Among 14 crystals of space group Pn-3m, we look for one whose mean nearest-neighbour distance lies within 0.05 Å of 2.06 Å. The calculations use VASP 6.6.1 at the PBE level, one candidate at a time. Each candidate's mean atomic mass has already been determined and is shown in the following table.

```
candidate  mean atomic mass (u)
Mg3P2                     26.97
NaLi3O2                   12.63
Mg3As2                    44.55
Ag2O                      77.25
SiC2N4                    15.45
Hg3As2                   150.32
Zr2HO3                    38.58
Hg2O                     139.06
Hg3Sb2                   169.06
Ca3MgSi2                  33.45
Sn3Bi2                   154.82
Hg3Bi2                   203.95
Li2O                       9.96
Hg3P2                    132.74
```

The search draws on a trend seen in earlier results for crystals of space group Pn-3m, where a higher mean atomic mass mostly comes with a larger mean nearest-neighbour distance.

The first candidate is SiC2N4, with a calculated mean nearest-neighbour distance of 1.28 Å.

Since the value is too low, Hg3P2 is tried next because of its higher mean atomic mass of 132.74 u. Its result is 2.76 Å.

Linear estimate for the mean atomic mass at the target: about 77.27 u. Nearest remaining candidate: Ag2O, at 77.25 u, giving 2.08 Å.

The value is close enough to 2.06 Å, so this is the crystal required.